# Minimum direct gap across crystals of four elements

We look for a crystal among 8 crystals of four elements with a minimum direct gap of 1.477 eV. A deviation of up to 0.040 eV is accepted. Each candidate is calculated separately with VASP at the PBE+D3(BJ) level. We already have formation energies for all candidates from earlier calculations. They are listed below.

```
candidate         formation energy (eV/atom)
Sb4Te4SeS (Pm)                        -0.166
WMo2SeS5 (P3m1)                       -0.928
AlPTe2S2 (C2)                         -0.268
Sb2AsPS6 (Cm)                         -0.253
In4TeSe2S (Pm)                        -0.439
GaIn5Te3Se3 (Cm)                      -0.367
NaLuH2F2 (R3m)                        -2.034
Ga8Te2Se5S (Pm)                       -0.491
```

The choice is guided by earlier results for crystals of four elements. They show that a higher formation energy mostly comes with a smaller minimum direct gap. For GaIn5Te3Se3, the first candidate, we get 0.226 eV. Below target. The next choice is WMo2SeS5, with a lower formation energy of -0.928 eV/atom. Its result is 1.475 eV. This is the crystal the search was after. It took two runs to find it.